The question is which of 13 crystals that contain tantalum has a band gap of 1.84 eV, within 0.10 eV. The band gap is calculated for one candidate at a time with AM05 in VASP. Before these calculations, all structures had been relaxed with PBEsol. The mean atomic mass is already known for every candidate and is listed below.

| candidate | mean atomic mass (u) |
|---|---|
| SrTaNO2 (C2/m) | 62.91 |
| TaSbO5 (Pm) | 54.67 |
| TaNb5AsP5 (Cm) | 72.94 |
| Ta2O5 (Cmmm) | 63.13 |
| TaVSe8 (P422) | 86.37 |
| TaFePb2O6 (P4/mmm) | 74.72 |
| TaVO5 (Pm) | 44.56 |
| YTaO4 (C2/c) | 55.64 |
| Ta4W3 (R-3m) | 182.19 |
| TaNbO5 (P2/m) | 50.55 |
| Ta2MoN3 (P-62m) | 83.31 |
| TaNbAl2O8 (Cm) | 37.98 |
| TaNO (P2_1/c) | 70.32 |

For crystals that contain tantalum, earlier results show that the band gap is mostly smaller where the mean atomic mass is higher, so the search follows that trend.

For the first candidate, TaVSe8, the calculated band gap is 0.00 eV.

The result is too low, so a crystal whose mean atomic mass is lower comes next. That is TaNbAl2O8 (37.98 u), which gives 3.05 eV.

Drawing a straight line through the two most recent results suggests a mean atomic mass near 57.18 u, so the next candidate is YTaO4, with 55.64 u, which yields 3.96 eV.

This is a step away from the target for YTaO4, which the rule of thumb did not predict, so the mean atomic mass is not the whole story. The search continues with the remaining candidates. As the result lies above the target, the search continues with Ta2MoN3, where the mean atomic mass is higher at 83.31 u, and obtains 0.00 eV.

The last two results, joined by a straight line, suggest a mean atomic mass of about 70.45 u. That makes TaNO the next choice, with 70.32 u, and it returns 1.84 eV.

This crystal fits the requirement, so no further candidates need to be checked.